At what pressure does the volume per atom of TiH2 (I4/mmm) reach 7.11 Å³, to within 0.02 Å³? We answer this with calculations using r2SCAN in the unnamed plane-wave code. Only the settings 0, 2.5, 5 and 7.5 GPa are open to calculation, so the search proceeds over this list alone.

Our first run is made at 5 GPa, and it gives 6.88 Å³.

At this stage the value is too low. It is known that pressure lowers the volume per atom, and so the setting 0 GPa should bring the value closer to the target. The run gives 7.10 Å³.

The result lies within the tolerance, and the search for 7.11 Å³ is complete after two runs.